**Minimum optical phonon frequency screening across crystals of space group Pmn2_1**

The task is to find which of 15 crystals of space group Pmn2_1 has a minimum optical phonon frequency of 71 cm⁻¹, within 5 cm⁻¹. Single-candidate runs with SevenNet-l3i5 in SevenNet 0.13.0 are used.

Table: bulk modulus of the candidates, from earlier calculations.

\begin{tabular}{lr}
\hline
candidate & bulk modulus (GPa) \\
\hline
Ti2NiPtSi2 & 174.99 \\
ZrTiSi2 & 143.00 \\
MnCoB2 & 269.97 \\
MnCdS2 & 57.63 \\
PbSO4 & 28.53 \\
TiNbO4 & 205.03 \\
InCuAgSn & 58.92 \\
TiSiO4 & 222.72 \\
LuTaO4 & 106.17 \\
FeBiCl & 41.94 \\
Co2ReWP2 & 253.76 \\
GaAlSb2 & 35.61 \\
CrCoB2 & 249.35 \\
MnCo2WP2 & 226.78 \\
ScTaO4 & 108.34 \\
\hline
\end{tabular}

Trend for crystals of space group Pmn2_1 from earlier results: higher bulk modulus, mostly higher minimum optical phonon frequency. The search follows this trend. The first candidate is PbSO4. Its minimum optical phonon frequency comes out as 34 cm⁻¹. The result is too low. LuTaO4, with a higher bulk modulus of 106.17 GPa, follows and gives 20 cm⁻¹. For LuTaO4 the value departs from the target despite its bulk modulus. Factors other than bulk modulus play a role, and the search goes on. Since the result falls short of the target, the search turns to TiNbO4, whose bulk modulus is higher, at 205.03 GPa. Its result is 70 cm⁻¹. This is within the tolerance of the target, so this crystal is the one sought.